### Finding the strain along [1-100] under uniaxial stress at which SrGa2 (P6/mmm) has the desired density

This search concerns SrGa2 (P6/mmm): which strain along [1-100] under uniaxial stress brings its density to 4.935 g/cm³, within 0.007 g/cm³? Each run is a calculation with PBEsol in VASP 6.6.1. Calculations are possible at 0, +1.5, +3 and +4.5 % and at no other settings.

The initial run at 0 % gives a value of 5.029 g/cm³. The value obtained is too high. Physically, stretching a crystal usually lowers its density. The search accordingly proceeds to +1.5 %, with a result of 4.982 g/cm³. Drawing a straight line through the last two results places the target at about +3.0 %. The run is made at +3 %, the nearest setting, and gives 4.938 g/cm³. Since this is within the tolerance, the search is closed, having taken three runs in total.